Adjusting pressure to reach a target basal-plane lattice thermal conductivity at 300 K in Sr2ZnN2 (I4/mmm)

At which pressure does Sr2ZnN2 (I4/mmm) have a basal-plane lattice thermal conductivity at 300 K of 9.4 W/(m K), to within 0.4 W/(m K)? Calculations with PBEsol in VASP are used to answer this. At present, the calculations can be carried out at 0, 5, 10 and 20 GPa only.

A first run at 0 GPa comes out at 5.8 W/(m K). Too low at the extreme setting means the remaining settings are all on one side. The next run uses 10 GPa and returns 12.0 W/(m K). Next, 5 GPa is chosen as the setting nearest to 5.8 GPa, where a straight line through the last two runs meets the target. It gives 9.2 W/(m K). That is close enough to 9.4 W/(m K), and the search stops after three runs.